Here the goal is a Fermi velocity of 4.68 ×10⁵ m/s for TiSe2 (CdI2 type), to within 0.02 ×10⁵ m/s, by adjusting the biaxial strain in the (0001) plane. I did the calculations with LDA in Elk. The crystal structures come from a prior PBE+D3(BJ) relaxation. I can only run the calculations at -2.4, -1.6, -0.8 and 0 %, so the answer has to come from one of those settings.

My first run was at -1.6 %, which gives 4.55 ×10⁵ m/s. That is too low, and one run doesn't tell me which way to go, so I made a second run at 0 %. It gives 4.26 ×10⁵ m/s. The straight line through the last two results hits the target around -2.32 %. The closest setting is -2.4 %, and that gives 4.67 ×10⁵ m/s. That falls inside the tolerance, and the search took three runs in total.